# Picking out one of the boron-doped crystals that contain carbon by its maximum gap near the Fermi level

Here 10 boron-doped crystals that contain carbon are screened for a maximum gap near the Fermi level of 1.40 eV, with a tolerance of 0.05 eV, by calculating one candidate after the other with PBE in VASP.

Here are the values of distance to the site's neighbours for the candidates, all from earlier calculations:

| candidate | crystal structure | defect | mean distance to neighbours (Å) |
|---|---|---|---|
| SiC2N4 | Pn-3m | B-doped, cell of 28 atoms | 1.309 |
| SiC | I-4m2 | B-doped, −1.2% biaxial strain in the (001) plane, cell of 32 atoms | 1.748 |
| Si3C5 | P-43m | B-doped, cell of 32 atoms | 1.726 |
| Si5GeC6 | P3m1 | B-doped, cell of 48 atoms | 1.971 |
| Si2C3 | I-4m2 | B-doped, cell of 50 atoms | 1.909 |
| Si6GeC5 | P31m | B-doped, cell of 36 atoms | 1.961 |
| SiC4 | R3m | B-doped, cell of 40 atoms | 1.845 |
| LiC | Immm | B-doped, −1.5% biaxial strain in the (100) plane, cell of 32 atoms | 1.370 |
| SiSnC2 | P6_3mc | B-doped, cell of 32 atoms | 2.085 |
| TiSi4C5 | R3m | B-doped, cell of 40 atoms | 1.987 |

Among boron-doped crystals that contain carbon, earlier results indicate that a larger distance to the site's neighbours usually goes with a smaller maximum gap near the Fermi level. That trend is used to guide the search. Starting with B-doped SiC, the calculation gives 1.30 eV. As the result lies below the target, the search continues with B-doped Si3C5, where the distance to the site's neighbours is smaller at 1.726 Å, and obtains 1.38 eV. Since this meets the target value 1.40 eV, the search is finished.